One of 12 crystals of the NiAs type is wanted with a density of states near the Fermi level of 0.205 states/eV per atom, within 0.010 states/eV per atom. Candidates are calculated one at a time with HSE06, using VASP. All values refer to crystal structures that were relaxed beforehand with r2SCAN. Each candidate comes with a known mean atomic mass, collected in the table below.

| candidate | mean atomic mass (u) |
|---|---|
| BP | 20.89 |
| AlAs | 50.95 |
| SiC | 20.05 |
| NbS | 62.48 |
| SiGe | 50.36 |
| MoN | 54.98 |
| PtTe | 161.34 |
| HfTe | 153.05 |
| MoP | 63.46 |
| PdTe | 117.01 |
| ZrTe | 109.41 |
| GaP | 50.35 |

In earlier calculations on crystals of the NiAs type, a higher mean atomic mass has mostly been accompanied by a higher density of states near the Fermi level, which gives the search a sensible direction.

First in line is SiC, with a calculated density of states near the Fermi level of 0.048 states/eV per atom. That is too low, so the next candidate should have a higher mean atomic mass: MoP, with 63.46 u. It gives 0.325 states/eV per atom. Joining the last two results with a straight line points to a mean atomic mass of about 44.65 u. Among those still untried, GaP (50.35 u) is nearest, and its result is 0.253 states/eV per atom. Being too high, the result points towards a lower mean atomic mass, so BP is tried next. Its mean atomic mass is 20.89 u, and it yields 0.198 states/eV per atom. With that, the target of 0.205 states/eV per atom is met within the tolerance, and the search has found its crystal after four runs.